Looking for the biaxial strain in the (0001) plane that gives Si2Ge (P-3m1) a maximum zone-centre phonon frequency without LO shift of 481.2 cm⁻¹ (within 0.6 cm⁻¹). Using PBEsol in GPAW 26.7.0. The available settings are 0, +1.2, +2.4 and +3.6 %. Nothing in between can be run.

Initial setting 0 %. Got 488.9 cm⁻¹.

The first run used the setting at one end of the range. Its value was too high. Only settings on one side are left, so +1.2 % is next. It gives 484.8 cm⁻¹.

By a straight line through the last two points, the target lies at about +2.3 %. The run at +2.4 %, the closest setting available, gives 481.2 cm⁻¹.

This meets the target of 481.2 cm⁻¹. Done after three runs.